# Finding the biaxial strain in the (0001) plane that gives SiC (R3m) a chosen in-plane stress

Using PET-OMat-S in UPET 0.3.1, we will search for the biaxial strain in the (0001) plane at which the in-plane stress of SiC (R3m) comes to -9.74 GPa, allowing a deviation of 0.90 GPa. Before you choose, check which settings are available. The calculations exist only for -1.6, -0.8, +0.8 and +1.6 %.

Starting at +0.8 %, the result is 4.37 GPa. So far the value is too high. Since more stretching needs more tensile stress, the next setting should lie on the side this points to, so we try -1.6 %. It gives -9.92 GPa. This result is close enough to the target of -9.74 GPa, and the search stops here after two runs. If we interpolate between the runs, the setting for exactly -9.74 GPa comes out at about -1.570 %.